**Reaching a set elastic constant C33 in IrO2 (rutile) by varying the pressure**

I looked for the pressure at which the elastic constant C33 of IrO2 (rutile) hits 711 GPa (tolerance 4 GPa), using PET-OMAD-S in UPET 0.3.1. Runs are only available at 0, 3, 6, 9 and 12 GPa.

First run at 0 GPa, result 624 GPa. 3 GPa comes next, because the first run sat at the limit of the settings and fell short, leaving only one side. It gives 646 GPa.

A straight line through the last two runs reaches the target at about 11.9 GPa. The nearest available setting is 12 GPa, which gives 710 GPa. That is within the tolerance, so the search stops here.

Every run above is in the table below, in the order it was made.

```
pressure (GPa),C33 (GPa)
0,624
3,646
12,710
```